Question: which of 8 crystals of space group Cc has a band gap of 4.1 eV, within 0.1 eV? The band gap is calculated for one candidate at a time with PBE in Quantum ESPRESSO 7.5. Mean nearest-neighbour distance of each candidate, from earlier calculations:

```
candidate  mean nearest-neighbour distance (Å)
AlInO3                                  1.8389
LiPSe2                                  2.3996
Al2S3                                   2.2382
ScAlO3                                  1.8191
SiPb2N4                                 1.9363
In2S3                                   2.4655
HfWO5                                   1.8670
Ga2S3                                   2.2728
```

For crystals of space group Cc, mean nearest-neighbour distance and band gap have mostly moved in opposite directions in earlier results: a larger mean nearest-neighbour distance, a smaller band gap. Candidates are picked accordingly.

Run 1: AlInO3. Result 2.3 eV.

A smaller mean nearest-neighbour distance should raise the result. Candidate ScAlO3 (1.8191 Å) gives 4.2 eV.

The target was 4.1 eV, and this crystal meets it. Search stopped after two runs.